## Finding the biaxial strain in the (001) plane at which Ca4SbPO (I4mm) reaches a chosen mean nearest-neighbour distance

Using Quantum ESPRESSO 7.5 with PBEsol, several runs were made to find the biaxial strain in the (001) plane at which Ca4SbPO (I4mm) has a mean nearest-neighbour distance of 2.5719 Å, allowing a difference of 0.0008 Å. Calculations can only be carried out at the following settings: -0.8, 0, +0.8 and +1.6 %.

The value at 0 %, the first setting tried, is 2.5659 Å. Because stretching a crystal usually moves its atoms apart, and the value at this point is too low, it makes sense to move to +0.8 %. This run gave 2.5718 Å. This is within the tolerance of the target, so the search ends here.